A wanted Debye temperature among crystals that contain nickel: search notes

Question: which of the 8 crystals that contain nickel has a Debye temperature of 467.75 K, within 5.00 K? I calculate the Debye temperature with MACE-MPA-0 in MACE, one candidate at a time.

From earlier calculations I already have the mean nearest-neighbour distance of each candidate:

\begin{tabular}{lr}
\hline
candidate & mean nearest-neighbour distance (Å) \\
\hline
NiAgPt2 (R-3m) & 2.6574 \\
Ni2CuRu (R3m) & 2.5169 \\
FeNi2Pt (Pm) & 2.5861 \\
CoNi3SiGe (P3m1) & 2.3440 \\
CoNi4Cu (Cm) & 2.4751 \\
Fe3Ni2 (Immm) & 2.5121 \\
LaNi4Pd (Cmmm) & 2.5364 \\
NiRuSi2 (P2\_1) & 2.3582 \\
\hline
\end{tabular}

In earlier results for crystals that contain nickel, mean nearest-neighbour distances and Debye temperatures mostly move in opposite directions, a larger mean nearest-neighbour distance with a lower Debye temperature. That guides which candidate I try.

Run 1 is FeNi2Pt, giving 396.75 K. Below target, so I go to CoNi4Cu, with a smaller mean nearest-neighbour distance of 2.4751 Å, and get 453.34 K. The result is too low. Next is NiRuSi2, with a mean nearest-neighbour distance of 2.3582 Å, which is smaller. It gives 492.75 K. No match found. I made three runs in total. The data so far and the search rule suggest the crystal should have a mean nearest-neighbour distance from 2.3582 Å to 2.4751 Å, but every candidate left untried falls outside that range. The closest was CoNi4Cu (453.34 K).